Aim: find the strain along [100] under uniaxial stress at which GaInN2 (Cm) has a volume per atom of 13.730 Å³ (tolerance 0.010 Å³). Method: PET-OMat-S, run in UPET. Possible settings for the runs: -1.5, 0, +1.5 and +3 % only.

First run at 0 %: 13.828 Å³.
The result is too high, and stretching a crystal usually gives it more volume. Moved to −1.5 % accordingly, which gives 13.728 Å³.
This is close enough to 13.730 Å³, so the search ends here, after two runs.
The runs, interpolated, would give exactly 13.730 Å³ at about −1.47 %.